The task is to find, among 8 crystals of space group Pm that contain oxygen, one whose band gap equals 0.60 eV within 0.08 eV. Calculations with PBE+D3(BJ) in GPAW 26.7.0 are done one candidate at a time. The table below gives the formation energy of each candidate, taken from earlier calculations.

| candidate | formation energy (eV/atom) |
|---|---|
| Nb2SbAsO8 | −1.9888 |
| CrMoO6 | −1.7450 |
| CdSn5O6 | −1.2506 |
| CrWO6 | −1.8123 |
| SnPb3O4 | −1.1778 |
| MgSn5O6 | −1.4210 |
| CrTeO6 | −1.0721 |
| CuSnO2 | −0.7799 |

Among crystals of space group Pm that contain oxygen, a higher formation energy mostly goes with a smaller band gap. We use this to guide the search. The search starts with CrWO6, which gives 1.91 eV. The result lies above the target. We therefore turn to a crystal with a higher formation energy: CdSn5O6, at −1.2506 eV/atom. Its value is 0.00 eV. A straight line through the two latest results suggests a formation energy of about −1.4271 eV/atom. Since MgSn5O6 lies nearest, at −1.4210 eV/atom, it is calculated next. The value is 0.91 eV. The search ends here without a match. The results so far, together with the rule that guided the search, place the wanted crystal at a formation energy between −1.4210 eV/atom and −1.2506 eV/atom. None of the untried candidates lies in that range. The closest result was that of MgSn5O6, at 0.91 eV.